### Finding the share of Ca replaced by Pb that gives CaSe (rock salt) a chosen entropy at 298 K

We want the entropy at 298 K of CaSe (rock salt) at 39.45 J/(K·mol of atoms), within 0.90 J/(K·mol of atoms). Calculations with PET-OMAD-S in UPET 0.3.1 tell us which share of Ca replaced by Pb achieves this. The answer has to come from a fixed set of settings, because runs are possible only at 0, 25, 50, 75 and 100 %.

The first run, at 100 %, gives 52.68 J/(K·mol of atoms). Our first choice is the setting at one end of the range, and the result is too high. Only one side is left to search. We continue with 75 %, which gives 48.06 J/(K·mol of atoms). The last two runs, joined by a straight line, put the target at about 28 %. We take 25 % as the nearest setting and find 39.64 J/(K·mol of atoms). This is within the tolerance, so the search stops here.